## Finding the share of As replaced by P that gives InAs (zinc blende) the wanted volume per atom

Using PBE in VASP 6.6.1, I search for the share of As replaced by P at which the volume per atom of InAs (zinc blende) equals 28.123 Å³, within 0.200 Å³. For this question, I am limited to 0, 25, 50, 75 and 100 %.

At 0 % the calculation gives 29.653 Å³. My first run used a setting at the end of the range, and its value came out too high. Only settings on one side remain, so I try 25 % next, which gives 28.832 Å³. If I draw a straight line through the last two results, it meets the target near 47 %. I run the closest available setting, 50 %, and obtain 28.031 Å³. That is close enough to the target of 28.123 Å³, and I stop after three runs.

Here, in the order in which I made them, are all the runs discussed so far.

| share replaced (%) | volume per atom (Å³) |
|---|---|
| 0 | 29.653 |
| 25 | 28.832 |
| 50 | 28.031 |